## Target mean nearest-neighbour distance for Zn3Te2Se (Cmc2_1): search over biaxial strain in the (001) plane

We search for the biaxial strain in the (001) plane that brings the mean nearest-neighbour distance of Zn3Te2Se (Cmc2_1) to 2.6078 Å, allowing 0.0030 Å, using SevenNet-l3i5 in SevenNet. Only the settings 0, +1.5, +3 and +4.5 % can be computed, and the search is restricted to them.

The first run, at 0 %, gives 2.5852 Å. The current result is too low, and stretching a crystal usually moves its atoms apart. The search accordingly continues with +1.5 % and obtains 2.6004 Å.

Since the last step fell short, we go on to +3 %, which returns 2.6138 Å. The search ends without a match. Settings +1.5 % and +3 % are neighbours, and their results enclose 2.6078 Å, yet both fall outside the tolerance. Closest is +3 % at 2.6138 Å. Linear interpolation puts the target near +2.3 %.

The runs from this report are summarised below in the order they were made.

```
strain (%),mean nearest-neighbour distance (Å)
0,2.5852
1.5,2.6004
3,2.6138
```